Finding the thickness of a film with (110) faces that gives ZnSe (zinc blende) the electron affinity I want

Which thickness of a film with (110) faces brings the electron affinity of ZnSe (zinc blende) to 3.1 eV, within 0.1 eV, can be answered with HSE06@PBE calculations in GPAW 26.7.0, and that is what was done here. The geometries used here come from an earlier relaxation with PBEsol. Keep in mind that the available settings are limited to 4, 8, 12 and 15.9 Å.

Starting at 15.9 Å, the calculation yields 3.7 eV. The first run used the setting at the very end of the range, and its result was too high, so the search continued with the settings on the only side left, beginning with 8 Å. It gave 3.5 eV. The direction was right, but the step was too small. Going further, to 4 Å, yields 3.1 eV. That meets the target within the tolerance, so we can stop here.